To find the strain along [11-20] under uniaxial stress at which NbN (WC type) has a transverse strain of -0.45 %, within 0.04 %, a series of PBEsol calculations was run in the unnamed code. Runs can be performed at -2, -1, +1 and +2 %, and at no settings in between.

A first calculation at -2 % returns 0.45 %. At this point the result is too high. It is known that a crystal that is stretched in one direction usually shrinks across it. This points the search toward -1 %, where the value is 0.23 %. A straight line through the last two runs reaches the target at about +2.1 %. The nearest available setting is +2 %, which gives -0.44 %. The result lies within the tolerance, and the search is complete after three runs.